At which share of Au replaced by Ag does the density of MgAu (CsCl type) reach 10.56 g/cm³, within 0.20 g/cm³? PET-MAD-S 1.6 calculations in UPET 0.3.1 answer this. Calculations are available only at the following settings: 0, 25, 50, 75 and 100 %.

At 50 %, the first run yields 8.32 g/cm³.

The result lies below the target, and one run cannot show which way to move. The run at 0 % gives 10.43 g/cm³.

The result meets the target of 10.56 g/cm³ within the tolerance, so no further run is needed. The search took two runs.